At which thickness of a film with (10-10) faces does the minimum direct gap of InN (wurtzite) come to 0.300 eV, within 0.030 eV? Calculations with PBEsol in GPAW are used to answer this. Before the present calculations, each structure was relaxed with PBE. The available settings are limited to 6.2, 9.3, 12.4 and 15.5 Å.

Starting at 9.3 Å, the result is 0.424 eV.
This is above the target, and one run does not show which direction lowers it, so a second run is made at 15.5 Å. It gives 0.210 eV.
The target lies between the results at 9.3 Å and 15.5 Å, so the next run is at 12.4 Å. It gives 0.284 eV.
With 0.284 eV at 12.4 Å, the target is reached. In total, three runs were needed.